Using PBEsol in the unnamed plane-wave code, the transverse speed of sound is calculated candidate by candidate until one of the 11 crystals that contain lithium comes within 0.090 km/s of 1.748 km/s.

Listed below is the mean nearest-neighbour distance of the candidates, as found in earlier calculations.

```json
[
  {"candidate": "Li2In2SeS3", "structure": "C2", "mean nearest-neighbour distance (Å)": 2.44},
  {"candidate": "LiCSN", "structure": "R3m", "mean nearest-neighbour distance (Å)": 1.48},
  {"candidate": "LiGaS2", "structure": "I-42d", "mean nearest-neighbour distance (Å)": 2.31},
  {"candidate": "LiGa2AgSe4", "structure": "I-4", "mean nearest-neighbour distance (Å)": 2.45},
  {"candidate": "Li4TaNb2BiO12", "structure": "R3", "mean nearest-neighbour distance (Å)": 1.95},
  {"candidate": "NaLi3I4", "structure": "Pm-3m", "mean nearest-neighbour distance (Å)": 3.03},
  {"candidate": "Li4AsH", "structure": "I4_1/a", "mean nearest-neighbour distance (Å)": 1.97},
  {"candidate": "NaLiAl2O4", "structure": "C222_1", "mean nearest-neighbour distance (Å)": 1.85},
  {"candidate": "Li3Cu", "structure": "Cu3Au type", "mean nearest-neighbour distance (Å)": 2.75},
  {"candidate": "Li2TaNbO6", "structure": "P4/m", "mean nearest-neighbour distance (Å)": 2.05},
  {"candidate": "Li2CdSiTe4", "structure": "I-42m", "mean nearest-neighbour distance (Å)": 2.60}
]
```

Guided by earlier results for crystals that contain lithium, the search assumes that a larger mean nearest-neighbour distance mostly means a lower transverse speed of sound.

The first candidate is Li3Cu, and its transverse speed of sound comes out as 2.292 km/s. With the result too high, NaLi3I4 follows, having a larger mean nearest-neighbour distance of 3.03 Å. It gives 1.761 km/s. This is the crystal that was looked for, so the search ends here.